# A screen of crystals of space group Immm for a chosen Young's modulus

Among 10 crystals of space group Immm, we look for a Young's modulus of 153.04 GPa within 10.00 GPa. Candidates are run one after another with SevenNet-0 in SevenNet 0.13.0. For each candidate, the volume per atom from earlier calculations is as follows.

| candidate | volume per atom (Å³) |
|---|---|
| ZrSi2SnO8 | 10.355 |
| NiCu2Rh2 | 12.753 |
| HfTi4N5 | 10.085 |
| Mn5In6Co | 19.463 |
| TiSi2SnO8 | 9.727 |
| LuTa2AlO8 | 11.798 |
| Sr3LaBi2 | 39.205 |
| Hf2Nb2SiN5 | 10.655 |
| Ta2NbC3 | 11.321 |
| HfSi2SnO8 | 10.236 |

Guiding the search is a trend seen earlier in crystals of space group Immm, whose members with a larger volume per atom mostly show a lower Young's modulus.

The first candidate is Hf2Nb2SiN5, with a Young's modulus of 234.15 GPa. The value lies above the target. Next is Mn5In6Co, whose volume per atom of 19.463 Å³ is larger, and it gives 69.27 GPa. The linear estimate from the last two results is a volume per atom of about 14.988 Å³. NiCu2Rh2, with 12.753 Å³, is nearest among those left and gives 151.85 GPa. Here the search ends, since this is the crystal that was looked for.